Which of 11 crystals that contain antimony has a maximum zone-centre phonon frequency without LO shift of 94.4 cm⁻¹, within 10.0 cm⁻¹? The maximum zone-centre phonon frequency without LO shift is calculated with TPSS in VASP 6.6.1, one candidate at a time. Values of the volume per atom for all candidates come from earlier calculations and are shown here.

```
candidate	structure	volume per atom (Å³)
AlGaSbP	Pmm2	24.8
Ba2AgSb	Heusler	36.3
TaFeSb	half-Heusler	17.2
LaSb	rock salt	34.8
Ga2SbAs	P-4m2	26.3
GaSb	zinc blende	29.4
GaAlSb2	P-4m2	29.7
Al2SbAs	R3m	26.5
Al4SbAs3	P-43m	24.8
AlSb	wurtzite	29.9
In3SbP2	I-4m2	29.3
```

Since earlier results for crystals that contain antimony show that those with a larger volume per atom mostly have a lower maximum zone-centre phonon frequency without LO shift, the volume per atom of each candidate offered a guide to where its maximum zone-centre phonon frequency without LO shift would lie. The first candidate is GaAlSb2, and its maximum zone-centre phonon frequency without LO shift comes out as 319.0 cm⁻¹. The result lies above the target. The next candidate therefore has a larger volume per atom: Ba2AgSb, at 36.3 Å³, which gives 92.2 cm⁻¹. The crystal therefore meets the condition, and no further candidates need to be checked.